The candidates are 8 crystals of two elements. The goal is a minimum direct gap of 2.25 eV, within 0.10 eV. Each candidate is calculated separately with revPBE in PySCF. Before these calculations, the structures had been relaxed with r2SCAN.

Each candidate's mean atomic mass is available before the search starts. The values are as follows.

```
candidate,structure,mean atomic mass (u)
ZnSe,P3m1,72.2
ZnS,P3m1,48.7
ZnTe,P3m1,96.5
CaO,rock salt,28.0
MgO,rock salt,20.2
In3Ru,P4_2/mnm,111.4
ZnO,rock salt,40.7
SiGe,wurtzite,50.4
```

The choice of candidates is guided by earlier results for crystals of two elements. In these, the minimum direct gap is mostly smaller when the mean atomic mass is higher.

1. The search begins with SiGe, which gives a minimum direct gap of 0.52 eV.
2. This result is too low. The next candidate therefore has a lower mean atomic mass. It is MgO, with a mean atomic mass of 20.2 u. Its result is 4.87 eV.
3. The linear estimate through the last two points is a mean atomic mass of about 38.4 u. No remaining candidate matches it exactly. ZnO is nearest, at 40.7 u, and gives 2.34 eV.

This crystal meets the tolerance. The search among candidates is complete.